Tuning the effective electron mass of TaNbAg2O6 (R3) by biaxial strain in the (0001) plane

Using CP2K with PBE, we search for the biaxial strain in the (0001) plane giving TaNbAg2O6 (R3) an effective electron mass of 0.897 mₑ, within 0.010 mₑ. The structures had been relaxed beforehand with PBEsol. Runs can only be done at 0, +1.2, +2.4 and +3.6 %.

Starting at 0 %, the calculation yields 0.617 mₑ. Since the opening run used a limiting setting and its value was too low, only one side is left to try. Running +2.4 % next gives 0.731 mₑ. That moved toward the target without reaching it. Further on, +3.6 % gives 0.900 mₑ. The target of 0.897 mₑ is thus met within the tolerance after three runs.